Using r2SCAN+D3(BJ) in VASP 6.6.1, we calculate the formation energy of 11 crystals that contain tellurium one by one until one reaches -0.18 eV/atom within 0.03 eV/atom.

From earlier calculations, the mean nearest-neighbour distance of each candidate is known:

```
candidate          mean nearest-neighbour distance (Å)
Sb2Te2Se3 (C2/m)                                2.7277
MoTeSe (P-3m1)                                  2.5975
HfPt2TeSeS4 (Cm)                                2.4495
Ga2InTeSe2 (Cm)                                 2.5304
Ga2TeSe (Cm)                                    2.4836
In3SbTe6 (Pm)                                   2.8965
SiGeBi2Te6 (P31m)                               2.6343
Nb2TeSe2S (P3m1)                                2.5880
GaSbTe2Se (R3m)                                 2.8345
Hf3TeSe3S2 (P3m1)                               2.6290
Ga8TeSe6S (Cm)                                  2.4385
```

Earlier work on crystals that contain tellurium shows the formation energy mostly rising together with the mean nearest-neighbour distance, so candidates with a larger mean nearest-neighbour distance are expected to have a higher formation energy.

1. For HfPt2TeSeS4, the first candidate, we obtain a formation energy of -0.80 eV/atom.
2. The value falls short, so we move to SiGeBi2Te6, with a larger mean nearest-neighbour distance of 2.6343 Å. It returns -0.20 eV/atom.

This crystal is the one the search looks for, so it ends here.